The search covers 15 crystals that contain phosphorus. Target: a band gap of 0.492 eV, within 0.060 eV. Each run is one PBEsol calculation in the unnamed plane-wave code for one candidate. Known in advance: the mean atomic mass of each candidate. Here it is:

```
candidate    structure  mean atomic mass (u)
AlGaIn2P4           Pm                  56.3
TiP           P6_3/mmc                  39.4
Lu3ZrP4          Pm-3m                  92.5
AlGa4SbAs3P         Cm                  68.3
Al2CuPSe2        I-4m2                  51.1
Al5InP6           C222                  36.3
AlIn2P2N          P3m1                  55.4
Al3Ga2InP6          Pm                  43.4
Sc3GaP4             Cm                  41.1
GaAu5P          P4/mmm                 155.1
TaNbMoP3          P3m1                  77.1
LiAsP3HO10          C2                  21.0
Nb3AsP2             C2                  69.3
Ga5As3P2           R3m                  63.5
In5SbAsP3          R3m                  86.4
```

In crystals that contain phosphorus, mean atomic mass and band gap mostly move in opposite directions: a higher mean atomic mass goes with a smaller band gap. Earlier results show this, and we use it here.

1. First candidate: AlGaIn2P4. Result: 1.120 eV.
2. This is too high. So the next crystal should have a higher mean atomic mass. We take TaNbMoP3, with mean atomic mass 77.1 u. It gives 0.000 eV.
3. From a straight line through the two most recent points, a mean atomic mass of about 68.0 u is expected to meet the target. Among those left, AlGa4SbAs3P (68.3 u) is nearest, and its result is 0.475 eV.

That matches the target. The search stops here.